## Locating a required mean nearest-neighbour distance among crystals that contain gallium

With WC in GPAW, 11 crystals that contain gallium are calculated one at a time until a mean nearest-neighbour distance within 0.0200 Å of 2.5522 Å is found.

Already available for all candidates is the mean atomic mass, tabulated below.

| candidate | structure | mean atomic mass (u) |
|---|---|---|
| GaN | zinc blende | 42 |
| Li2Ga2Se3S | C2 | 53 |
| GaPO4 | I-4 | 27 |
| GaCo3N | Pm-3m | 52 |
| Al3GaTe2S4 | Cm | 53 |
| Al2GaP3 | P3m1 | 36 |
| MgAlGaO4 | Imma | 26 |
| LaGa6 | Pm-3m | 80 |
| Al3GaAs2N2 | P-4m2 | 41 |
| AlGa2As3 | I-4m2 | 65 |
| GaAgO2 | P6_3/mmc | 52 |

Earlier results for crystals that contain gallium show that those with a higher mean atomic mass mostly have a larger mean nearest-neighbour distance. This guides the choice of candidates. The search starts with GaN, which gives 1.9731 Å. Too low. Moving to a higher mean atomic mass, the search takes LaGa6, whose mean atomic mass is 80 u, and obtains 2.5650 Å. The value 2.5650 Å for LaGa6 satisfies the target of 2.5522 Å, which ends the search after two runs.